The aim is to identify, among 8 crystals that contain yttrium, one with a volume per atom of 27.54 Å³ (within 0.40 Å³), calculating candidates one after another with PBE in VASP.

Already available for all candidates is the mean atomic mass, as listed here.

| candidate | structure | mean atomic mass (u) |
|---|---|---|
| Y3F2 | P-3m1 | 60.9 |
| YSe2 | fluorite | 82.3 |
| PrYSe3 | cubic perovskite | 93.3 |
| Y2P | R-3m | 69.6 |
| BaY2 | CdI2 type | 105.0 |
| YPdF5 | I-4m2 | 41.5 |
| Y2Se | R-3m | 85.6 |
| Y2Ge3 | P-6m2 | 79.1 |

Among crystals that contain yttrium, a higher mean atomic mass has mostly gone with a larger volume per atom in earlier results, and the choice of candidates follows this trend. The search opens with Y3F2, whose volume per atom comes out at 22.47 Å³. Since the value is below the target, the next choice is Y2P, whose mean atomic mass is higher at 69.6 u. The result is 27.47 Å³. Hence this crystal is the one being looked for, and no further candidates need to be examined.